**Finding the number of layers that gives GaSe (P6_3/mmc) a chosen minimum direct gap**

This search looks for the number of layers that gives GaSe (P6_3/mmc) a minimum direct gap of 1.615 eV, to within 0.050 eV. Each run is a PBE+D3(BJ) calculation in GPAW. Runs can be made at 1, 2, 3 and 4 layers only.

The search starts at 3 layers. This gives 1.317 eV.

This falls short of the target. A second run is needed to find the direction. At 4 layers, the value is 1.175 eV.

The last run moved further from the target. The search turns to 1 layer. This yields 2.163 eV.

The runs at 1 layer and 3 layers enclose the target. The next run, at 2 layers, gives 1.582 eV.

This is close enough to the target. The search took four runs in all.